Target: a mean nearest-neighbour distance of 1.8934 Å (tolerance 0.0004 Å) for CsVMo2O8 (P-3m1), to be reached by adjusting the shear strain between [11-20] and [0001]. Method PBEsol, code GPAW 26.7.0. No settings other than 0, +1.5, +3 and +4.5 % can be run.

Starting at 0 % gives 1.8956 Å.
Too high at the extreme setting, so the next run moves inward. At +1.5 % the result is 1.8934 Å.
That meets the target of 1.8934 Å. Search complete.